The aim is to find the biaxial strain in the (100) plane at which the volume per atom of Ba2HfTiO6 (P4/mmm) reaches 13.205 Å³, to within 0.030 Å³. Calculations with LDA in the unnamed code are used for this. Calculations are restricted to 0, +0.75, +1.5 and +2.25 %, with no values in between.

The first run, at 0 %, gives 13.123 Å³.

Current value: too low. As stretching a crystal usually gives it more volume, the search turns to +0.75 %, which returns 13.267 Å³.

Between 0 % and +0.75 % the result crosses 13.205 Å³, but no available setting gets close enough. The nearer of the two is +0.75 % (13.267 Å³). A straight-line estimate places the target at about +0.43 %.